The pressure required for the lattice parameter c of GeSb2Te2Se2 (R-3m) to reach 37.2051 Å, within a tolerance of 0.0200 Å, is located by a series of PBEsol runs in CP2K. The accessible settings were limited to 0, 0.5, 1 and 2 GPa, and no intermediate values were considered.

An initial run at 0 GPa yields 37.5752 Å.

0.5 GPa was tried next, because the value so far was too high and pressure usually shortens the lattice parameters. It gave 37.4604 Å.

From a straight line through the two most recent results, the target is expected at about 1.61 GPa. At 2 GPa, the nearest available setting, 37.2190 Å is obtained.

The result falls within the tolerance, and the search was terminated at this point.